Calculations with TPSS in VASP are run on 9 crystals of three elements in turn. The aim is a band gap of 3.52 eV. The tolerance is 0.10 eV. PBEsol was used for an earlier relaxation of the crystal structures.

The search uses the known mean atomic mass of each candidate, given below.

| candidate | structure | mean atomic mass (u) |
|---|---|---|
| SrMg2Bi2 | P-3m1 | 110.84 |
| V2Cd2O7 | Fd-3m | 39.88 |
| IrWO4 | P2_1/c | 73.34 |
| Zn2BeSe3 | I-4m2 | 62.78 |
| MnCuO2 | P-1 | 37.62 |
| ZrHfO4 | P-4m2 | 55.62 |
| BaSrO2 | R-3m | 64.24 |
| CoPtO2 | R-3m | 71.50 |
| PbSO3 | P2_1/m | 57.45 |

Among crystals of three elements, a higher mean atomic mass mostly goes with a smaller band gap. The search uses this to choose the next candidate.

The search starts with BaSrO2. The result is 2.66 eV.

The value is too low. ZrHfO4 is calculated next, because its mean atomic mass of 55.62 u is lower. The result is 4.45 eV.

The linear estimate through the last two points is a mean atomic mass of about 60.10 u. No remaining candidate matches it exactly. PbSO3 is nearest, at 57.45 u, and gives 3.49 eV.

Its result matches the target of 3.52 eV within the tolerance. This crystal is the one sought.